This search covers 10 crystals that contain tin. It looks for a minimum direct gap of 0.991 eV, within 0.040 eV. Each run is a TPSS calculation in VASP 6.6.1 for a single candidate. The calculations used structures relaxed earlier with r2SCAN+rVV10.

Known mean atomic masses of the candidates:

| candidate | structure | mean atomic mass (u) |
|---|---|---|
| PbSnS2 | Amm2 | 97.51 |
| SnPHO3 | Cc | 33.11 |
| SnAsBr | P3m1 | 91.18 |
| SnPbTe2 | Amm2 | 145.28 |
| SnPbSe2 | Amm2 | 120.96 |
| Sn2SeS | Pmn2_1 | 87.11 |
| TiSn2Se4S2 | P-3m1 | 73.92 |
| SnPBr | P3m1 | 76.53 |
| Ge2Sn2Se3S | Pm | 81.46 |
| TaSn2BiO6 | Pmm2 | 72.33 |

Guide for the search: earlier results for crystals that contain tin. In these, the minimum direct gap is mostly smaller where the mean atomic mass is higher.

1. First, PbSnS2 is tried. Its minimum direct gap is 0.904 eV.
2. The value lies below the target. So the next candidate should have a lower mean atomic mass. SnAsBr is chosen, at 91.18 u. Its result is 0.981 eV.

Its value meets the target of 0.991 eV within the tolerance. The search stops with this crystal.